Picking a crystal with a given effective electron mass from crystals of space group I4/mmm

The question here is which of 8 crystals of space group I4/mmm has an effective electron mass of 0.600 mₑ, within 0.010 mₑ. We calculate the effective electron mass for one candidate at a time with PBE in the unnamed plane-wave code. Here is the band gap of each candidate, taken from earlier calculations.

| candidate | band gap (eV) |
|---|---|
| RbK2Mn2F7 | 1.568 |
| Ba4ZrHf2PbO12 | 2.299 |
| Zr3HfO8 | 3.346 |
| CdPb2Cl6 | 2.033 |
| Ba2CaCl6 | 4.680 |
| Sc3Al2N5 | 0.346 |
| Cs2RbBr3 | 4.208 |
| SiO2 | 5.358 |

For crystals of space group I4/mmm, earlier results suggest that the band gap and the effective electron mass tend to rise together: a larger band gap mostly means a larger effective electron mass. That guides which candidate to try.

Our first calculation is for Cs2RbBr3. The result is 0.393 mₑ.

Too low, so the next candidate should have a larger band gap. We take SiO2 (5.358 eV) and get 0.595 mₑ.

So this crystal matches within the tolerance, and the search stops here.